Searching crystals of three elements for a given elastic constant C12

Among 9 crystals of three elements, the search looks for one with an elastic constant C12 of 58.51 GPa (within 3.00 GPa). Each candidate is calculated separately with PET-OMat-S+D3(BJ) in UPET. The table below lists the volume per atom of each candidate, taken from earlier calculations.

| candidate | structure | volume per atom (Å³) |
|---|---|---|
| CaTiO3 | cubic perovskite | 11.52 |
| Cd4Te3Se | P-43m | 33.16 |
| MgSiP2 | I-42d | 20.40 |
| In4SbP3 | P-43m | 27.79 |
| NaBeBi | P6_3/mmc | 23.48 |
| Y2In3N5 | R-3m | 13.37 |
| In2TeS | P3m1 | 30.48 |
| ZnSnSe2 | R3m | 26.86 |
| Al7Sb3As4 | R3m | 25.41 |

Within crystals of three elements, previous results show an opposite trend between the two properties: as the volume per atom increases, the elastic constant C12 mostly decreases. The next candidate is chosen with this in mind.

First, In4SbP3 is calculated. Its elastic constant C12 is 44.23 GPa.

That is below the target. The next candidate therefore has a smaller volume per atom: NaBeBi, at 23.48 Å³, which gives 41.77 GPa.

Contrary to the rule of thumb, NaBeBi moved the result away from the target. The volume per atom alone does not decide the outcome, and the search goes on. To bring the result up, the search picks a crystal with a smaller volume per atom: MgSiP2 (20.40 Å³). It gives 57.95 GPa.

With this result the search is complete. It took three runs in total.